Runs with PBEsol+D3(BJ) in GPAW 26.7.0 are used to pin down the number of layers at which the minimum direct gap of SnS2 (CdI2 type) equals 1.724 eV, to within 0.006 eV. Before these calculations, all structures were relaxed with r2SCAN+D3(BJ). Worth bearing in mind that runs are limited to 1, 2, 3 and 5 layers.

At 5 layers the calculation returns 1.678 eV. As the opening run used the end-most setting and the result was too low, the search can only go one way from here. 3 layers gave 1.720 eV. This meets the target of 1.724 eV to within the tolerance, and the search ends.